## Determination of the biaxial strain in the (001) plane that yields a target density in ZrTi7N8 (C2/m)

The target is a density of 5.723 g/cm³ for ZrTi7N8 (C2/m), within 0.007 g/cm³. The corresponding biaxial strain in the (001) plane is located by a sequence of PBEsol calculations in Quantum ESPRESSO. The available runs are restricted to -1, -0.5, 0, +0.5 and +1 %, and no intermediate settings can be computed.

The first run, at 0 %, gives 5.799 g/cm³. The current value is too high. It is known that stretching a crystal usually lowers its density. The search therefore moves to +1 %, which yields 5.725 g/cm³. This value meets the target of 5.723 g/cm³ within the tolerance, and no further run is needed.